# Tuning the Fermi velocity of YNbCoAu (Amm2) by pressure

For YNbCoAu (Amm2), I need the pressure that brings the Fermi velocity to 3.372 ×10⁵ m/s, within 0.005 ×10⁵ m/s. The runs use PBEsol in CP2K. Only 0, 3, 6 and 12 GPa can be computed, so I stay with those.

The first run, at 0 GPa, gives 3.438 ×10⁵ m/s.

I started at one end of the available settings and the value was too high. Every remaining setting lies on one side. With 3 GPa the value is 3.399 ×10⁵ m/s.

Drawing a straight line through the last two results, I expect the target at about 5.1 GPa. At 6 GPa, the nearest setting, the result is 3.374 ×10⁵ m/s.

This result is within the tolerance, so no further runs are needed.

For reference, I list the runs above in chronological order.

| pressure (GPa) | mean Fermi velocity (×10⁵ m/s) |
|---|---|
| 0 | 3.438 |
| 3 | 3.399 |
| 6 | 3.374 |